For GeC (P6_3mc), the task is to find the biaxial strain in the (0001) plane at which the band gap equals 2.65 eV to within 0.03 eV. The runs below are GFN1-xTB calculations done in tblite. The runs can only be made at the following settings: -2, -1, 0, +1 and +2 %.

We start at 0 %. This gives 3.01 eV. We are above the target, but one run cannot tell us the direction. A second run at +1 % gives 2.86 eV. Following a straight line through the last two points, the target should lie near +2.4 %. So the next run is at +2 %, the closest setting, and gives 2.67 eV. Since this is close enough to 2.65 eV, the search is complete.